### Rb2CaHfSe4 (C2/m): strain along [100] under uniaxial stress required for a specified band gap

The task is to find the strain along [100] under uniaxial stress at which the band gap of Rb2CaHfSe4 (C2/m) reaches 0.83 eV, within 0.01 eV. Each run is a PBEsol calculation in VASP. The set of permitted settings is limited to 0, +1.2, +2.4 and +3.6 %.

A first calculation at 0 % gives 0.89 eV.

With the first run at an end of the range and its value too high, only one direction is left to explore. The workflow continues with +2.4 %: 0.83 eV.

That lies within the tolerance, which ends the search.